To find which of 11 crystals of space group Im-3m reaches a lattice parameter a of 7.92 Å within 0.02 Å, candidates are calculated in turn with rigid-ion Morse in LAMMPS 22 Jul 2025.

The following table lists the candidates together with their known mean atomic mass.

| candidate | mean atomic mass (u) |
|---|---|
| Ba4ZrTi3O12 | 48.8 |
| Ba4Zr3TiO12 | 53.1 |
| Sr4ZrTi3O12 | 38.9 |
| Ba3SrZr4O12 | 52.8 |
| Ba4ZrSn3O12 | 59.4 |
| BaCa3Ti4O12 | 32.1 |
| Sr4Zr3TiO12 | 43.2 |
| BaSr3Sn4O12 | 53.4 |
| Ba4TiSn3O12 | 57.3 |
| BaSr3Zr4O12 | 47.9 |
| Ba3SrSn4O12 | 58.3 |

The search is guided by a trend seen in earlier results for crystals of space group Im-3m, where a higher mean atomic mass mostly comes with a larger lattice parameter a.

For Sr4Zr3TiO12, the first candidate, the result is 8.21 Å. Since the last result is too high, BaCa3Ti4O12 is chosen next for its lower mean atomic mass of 32.1 u. The calculation gives 7.78 Å. A straight line through the last two results puts the target at a mean atomic mass of about 35.7 u. Of the candidates left, Sr4ZrTi3O12 (38.9 u) comes nearest, and it gave 7.96 Å. No untried candidate has a mean atomic mass between 32.1 u and 38.9 u, which is the range that the results and the search rule point to. The nearest value found was 7.96 Å, for Sr4ZrTi3O12. For this reason the search is closed without a match.